Out of 12 crystals of space group P2/c, the goal is one with a density of 5.8 g/cm³, within 0.1 g/cm³. Candidates are calculated one after another with r2SCAN in the unnamed plane-wave code. The mean atomic mass is already known for every candidate, as listed below.

| candidate | mean atomic mass (u) |
|---|---|
| NiWSe4 | 93 |
| MgWS4 | 56 |
| LuNbO4 | 55 |
| ScNbO4 | 34 |
| NbNiO4 | 36 |
| MgWSe4 | 87 |
| MgWO4 | 45 |
| YTaO4 | 56 |
| CaCuAuSn2 | 108 |
| NiWO4 | 51 |
| Ta2Pd5Ir5 | 155 |
| NbMoAs4 | 81 |

Among crystals of space group P2/c, a higher mean atomic mass has mostly gone together with a higher density in earlier results, and we can use that to pick candidates.

Starting with YTaO4, the result is 7.5 g/cm³. Too high. A lower mean atomic mass should help, so NbNiO4 is next, with a mean atomic mass of 36 u, and it gives 5.8 g/cm³. So this crystal is the one, found after two runs.